# Screening crystals with the rock-salt structure by lattice parameter a

Here the search runs over crystals, not settings: 8 crystals with the rock-salt structure, each calculated in turn with CHGNet 0.3.0+D3(BJ) in the chgnet package, until one has a lattice parameter a of 5.50 Å within 0.05 Å.

For guidance we use the mean atomic mass, which is known for all candidates:

```
candidate,mean atomic mass (u)
AgCl,71.66
SrSe,83.30
LiCl,21.20
NaBr,51.45
NaCl,29.22
AlN,20.49
LiI,66.92
KCl,37.27
```

Earlier results for crystals with the rock-salt structure show that those with a higher mean atomic mass mostly have a larger lattice parameter a. We use this to guide the choice.

Starting with AlN, we get a lattice parameter a of 4.02 Å. This lies below the target. A crystal with a higher mean atomic mass comes next, namely AgCl (71.66 u), and the result is 5.51 Å. That is close enough to the target of 5.50 Å, so this crystal is the answer.